Aim: the strain along [010] under uniaxial stress that brings the transverse strain of Ni3PdSi4 (Pm) to −0.915 %, within 0.100 %. Method: PBEsol in VASP 6.6.1. The protocol allows runs at -2.4, -1.2, +1.2 and +2.4 % and at no other settings.

My first calculation is at −2.4 %, with a result of 1.181 %.

The result so far is too high. Since a crystal that is stretched in one direction usually shrinks across it, I move to +1.2 %, which gives −0.483 %.

I estimate the target at about +2.1 % with a straight line through the previous two runs. Running at +2.4 %, the nearest setting, I obtain −0.963 %.

With this the target is met, and I close the search after three runs.

I list the complete sequence of runs below, in the order in which I performed them.

| strain (%) | transverse strain (%) |
|---|---|
| −2.4 | 1.181 |
| 1.2 | −0.483 |
| 2.4 | −0.963 |